This section asks one question. What pressure gives AlGa3B2N6 (Cm) a band gap of 2.839 eV, within 0.007 eV? Runs with PBEsol in VASP settle it. The available settings are 0, 2.5, 5 and 10 GPa. No others can be used.

We start at 0 GPa. The result is 2.760 eV. The search started from an extreme setting. That run gave a value that was too low. All remaining settings therefore lie on one side. The next choice was 2.5 GPa, which gave 2.800 eV. Drawing a straight line through the last two results gives about 4.9 GPa. The run at 5 GPa, the nearest setting, yields 2.836 eV. This meets the target of 2.839 eV within the tolerance. The search ends after three runs.